Finding the isotropic strain that gives InAs (zinc blende) a chosen volume per atom

Our task is to find the isotropic strain for which the volume per atom of InAs (zinc blende) comes to 26.30 Å³, allowing a deviation of 0.08 Å³. The calculations are done with PBEsol in the unnamed code. Keep in mind that the search is limited to the settings -3, -2.5, -2, -1.5, -1, -0.5, 0, +0.5, +1, +1.5, +2, +2.5 and +3 %, because runs can only be carried out at these.

The first run, at +2 %, gives 29.92 Å³.

The result so far is too high. Since a stretched lattice has more volume per atom, the next setting should lie on the side that corrects this, so we ran +1.5 %, which gave 29.48 Å³.

Drawing a straight line through the last two results, we expect the target near -2.11 %. We take the closest setting we can, -2 %, and get 26.54 Å³.

The last two runs define a straight line, and it meets the target at about -2.29 %. Since -2.5 % is the nearest setting we can use, we run there and find 26.13 Å³.

The target of 26.30 Å³ falls between the results of the neighbouring settings -2.5 % and -2 %. Because neither result is within the tolerance and there is nothing in between to try, the search ends here. The closest result, 26.13 Å³, comes from -2.5 %. A straight-line estimate between the two gives about -2.29 %.